The work function of 13 films that contain mercury is calculated one by one with PBE (VASP) until one reaches 4.007 eV within 0.080 eV.

Mean nearest-neighbour distance for each candidate, from earlier calculations:

\begin{tabular}{lrrr}
\hline
candidate & crystal structure & film & mean nearest-neighbour distance (Å) \\
\hline
LaMgHg2(110) & Heusler & 10.5 Å & 3.18 \\
LiHg(001) & – & 8 Å, Li at the surface & 2.83 \\
Na3Ag2Hg4(10-10) & – & 14 Å, Ag at the surface & 3.01 \\
Zr4CuHg(101) & P4/mmm & 12.4 Å & 2.96 \\
Hg3TeSe2(010) & Imm2 & 20.4 Å & 2.71 \\
KHg2(110) & Imma & 11.2 Å & 3.29 \\
ZnHg(001) & – & 8 Å, Zn at the surface & 2.73 \\
CdHg(11-20) & R-3m & 14.2 Å & 3.05 \\
LiHg3(0001) & P6\_3/mmc & 12.0 Å & 3.05 \\
Na3In2Hg4(10-10) & – & 14 Å, In at the surface & 3.10 \\
HgPtPb4(100) & I422 & 15.1 Å & 2.95 \\
ZnHgO2(110) & Cmmm & 12.2 Å & 2.03 \\
Na3Al2Hg4(10-10) & – & 14 Å, Al at the surface & 2.98 \\
\hline
\end{tabular}

Among films that contain mercury, those with a larger mean nearest-neighbour distance have mostly had a smaller work function in earlier results, so the search uses mean nearest-neighbour distance as a guide.

LaMgHg2(110) first. Result 3.529 eV. This is too low, so the next candidate has a smaller mean nearest-neighbour distance: Na3Al2Hg4(10-10), with 2.98 Å. It gives 4.085 eV. That meets the target of 4.007 eV, so this crystal is the one looked for. Stopped after two runs.